Selecting from crystals that contain phosphorus by band gap

The question is which of 11 crystals that contain phosphorus has a band gap of 1.579 eV to within 0.060 eV. The band gap is obtained candidate by candidate from PBEsol calculations in the unnamed code.

What we know beforehand is the mean atomic mass of every candidate, listed here:

\begin{tabular}{lrr}
\hline
candidate & structure & mean atomic mass (u) \\
\hline
Si3P4 & P6\_3/m & 29.7 \\
Mg3Si2GeP3N3 & P31m & 28.1 \\
Al6SbAs3P2 & P3m1 & 47.5 \\
SrHfP2 & R-3m & 82.0 \\
GaAlP2 & P-4m2 & 39.7 \\
Cu4GeP10 & R3m & 42.4 \\
AlGaInAs2P & Cc & 65.4 \\
Ga4P3N & Pm-3m & 48.2 \\
AlBP2 & R3m & 24.9 \\
Na4TiP2O9 & Cmme & 21.6 \\
Al3InP4 & I-42m & 40.0 \\
\hline
\end{tabular}

Among crystals that contain phosphorus, a higher mean atomic mass has mostly gone together with a smaller band gap in earlier results. This trend, which we apply only within crystals that contain phosphorus, guides our choice.

The search starts with GaAlP2, for which the result is 1.460 eV. The value is too low. A lower mean atomic mass should help, so we take Mg3Si2GeP3N3, whose mean atomic mass is 28.1 u, and obtain 1.571 eV. This is the crystal we were looking for, so the search ends here after two runs.